The search concerned LiCl (rock salt): at which biaxial strain in the (001) plane would its volume per atom be 16.82 Å³, within 0.04 Å³? It was carried out with PBE+D4 in CP2K 2026.2. Calculations could be performed at -2, -1, 0, +1 and +2 %, and at these settings alone.

The search began at 0 %, where the value came out at 16.41 Å³. So far the result had been too low. It is known that stretching a crystal usually gives it more volume. The search therefore moved to +1 %, and this gave 16.62 Å³. A straight line through the two most recent runs met the target at roughly +2.0 %. Since +2 % was the nearest available setting, it was taken next. It gave 16.84 Å³. Since the value was within the tolerance, the search concluded, having required three runs in all.

The runs described above are listed in the table below in the order in which they were carried out.

```
strain (%)  volume per atom (Å³)
0                          16.41
1                          16.62
2                          16.84
```